## Control of the mean nearest-neighbour distance of GeSb2Se4 (single layer) through the biaxial strain in its plane

At what biaxial strain in its plane does the mean nearest-neighbour distance of GeSb2Se4 (single layer) come to 2.783 Å, within 0.002 Å? Calculations with LDA in SIESTA 5.4.2 provide the answer. Only a fixed set of settings could be run, namely -2, -1, 0, +1 and +2 %.

At 0 %, the first calculation yielded 2.770 Å.

It is known that stretching a crystal usually moves its atoms apart. Because the current value was too low, this pointed to +1 % as the next setting, and the run there gave 2.777 Å.

A linear estimate from the last two results puts the target near +1.9 %. I used the closest available setting, +2 %, which gave 2.786 Å.

The search ended without a match. The target of 2.783 Å falls between the results for the neighbouring settings +1 % and +2 %, but both lie outside the tolerance. I report +2 % as the closest, at 2.786 Å, and linear interpolation places the target near +1.7 %.